We look for a crystal among 11 sheets that contain selenium whose electron affinity is 4.980 eV, within 0.040 eV. The electron affinity is calculated with PBE+D3(BJ), using the unnamed code, for one candidate after the other. We start from the band gap of each candidate, which earlier calculations have already provided:

```
candidate                     form  band gap (eV)
MgSbSe3               single layer           1.05
Hf3SeS5               single layer           0.96
HfSeS                 single layer           0.73
InSe       turned 180°, Se over Se           1.21
In2Se3                single layer           1.25
In2SeS                single layer           1.74
AgBiP2Se6                 2 layers           1.37
Sb4Se3S3                  3 layers           0.24
HfPt2Se6              single layer           0.72
Ga3SeS2                   3 layers           1.56
ZrSeS                 single layer           0.47
```

For sheets that contain selenium, a larger band gap has mostly gone together with a smaller electron affinity in earlier results, and this helps us decide which candidate to try.

1. First, we calculate InSe. The result is 4.516 eV.
2. Too low. The next choice is HfSeS, with a smaller band gap of 0.73 eV, and it yields 4.980 eV.

This result meets the tolerance, so this crystal is the one we wanted.